Among 11 crystals of space group Imm2, one is sought whose density equals 5.354 g/cm³ to within 0.200 g/cm³. Candidates are calculated one by one with PBE in SIESTA.

For all candidates, the mean atomic mass is known in advance. The values are as follows.

```
candidate   mean atomic mass (u)
Al5SbP4                    38.06
ScNbFe2Mo2                 73.58
B5SbP4                     29.97
In3As2P                    87.55
Ga5SbP4                    59.43
BaSrHf2O6                  67.79
Mg3Pb2SeS4                 69.45
SrZrSi2Ge2                 63.38
CoNiMoSi6                  42.45
CdHg2Te2S                 133.47
GaIn2Sb2As                102.97
```

Earlier results for crystals of space group Imm2 show that those with a higher mean atomic mass mostly have a higher density. This guides the choice. The first candidate is Al5SbP4. Its density comes out as 2.778 g/cm³. Since the value is too low, the search moves to a higher mean atomic mass. In3As2P, with 87.55 u, gives 5.043 g/cm³. A linear estimate places the target at a mean atomic mass of about 94.35 u. Among those not yet calculated, GaIn2Sb2As comes closest with 102.97 u. It yields 5.279 g/cm³. The search is complete. This crystal is the one that was looked for.